Which pressure gives AlGaIn2P4 (R3m) a minimum direct gap of 0.924 eV, to within 0.008 eV? PBEsol runs in VASP settle this. Runs are possible only at the following settings: 0, 1, 2 and 3 GPa.

At 0 GPa the first run gives 0.810 eV. With the first run at the edge of the range already too low, the remaining candidates all lie on one side. The next is 2 GPa, with 0.902 eV. Since the last step fell short, the search goes on to 3 GPa, which gives 0.942 eV. The search ends without a match. Between 2 GPa and 3 GPa the result passes through 0.924 eV, but neither run falls within the tolerance. 3 GPa comes closest with 0.942 eV, and a straight line between the two results suggests about 2.6 GPa.